The aim is to find the pressure at which Au5HCl4 (I4/mmm) has a mean nearest-neighbour distance of 2.1913 Å, to within 0.0010 Å. Each run uses PET-OMat-S+D3(BJ) in UPET 0.3.1. Only the settings 0, 1.5, 3 and 4.5 GPa can be computed.

Starting at 1.5 GPa, the calculation returns 2.1822 Å.
It is established that pressure usually brings the atoms closer together. With the value so far too low, the search continues at 0 GPa. The result is 2.1911 Å.
This is within the tolerance, and the search ends.